Using PBE in the unnamed plane-wave code, we look for the strain along [110] under uniaxial stress at which In2Tl2IBr2Cl (P4mm) has a mean nearest-neighbour distance of 3.2624 Å, give or take 0.0007 Å. The available settings are -3.6, -2.4, -1.2 and 0 %. Calculations at any other setting cannot be requested.

The first run, at −3.6 %, gives 3.2568 Å. The next run uses −1.2 %. It was chosen because the value so far is too low and because stretching a crystal usually moves its atoms apart. The result is 3.2638 Å. The target lies between the results at −3.6 % and −1.2 %, so the next run is at −2.4 %, between the two. It gives 3.2605 Å. No available setting meets the tolerance. The neighbouring settings −2.4 % and −1.2 % bracket the target of 3.2624 Å, yet both miss it. Of these, −1.2 % comes closest with 3.2638 Å. Interpolating linearly between their results puts the target at about −1.7 %.